### Tuning the width of the top valence band of BAs (zinc blende) by pressure

Goal: find the pressure at which the width of the top valence band of BAs (zinc blende) equals 7.16 eV to within 0.10 eV. Method: PBE calculations in the unnamed code. The available settings are -2, -1, 0, 0.3, 0.7, 1.5, 3, 5, 7, 7.5, 10, 15, 30, 50, 75 and 100 GPa. Values between them cannot be run.

At 0 GPa, the first run gives 5.07 eV. The value is below the target. With only one run we cannot tell which way to move, so we try 7.5 GPa. The result is 5.37 eV. A straight line through the last two runs reaches the target at about 52.25 GPa. The nearest available setting is 50 GPa, and it gives 6.58 eV. A linear estimate from the last two runs puts the target near 70.37 GPa. We use the closest available setting, 75 GPa. It gives 7.10 eV. The value is close enough to the target of 7.16 eV, so no further run is needed.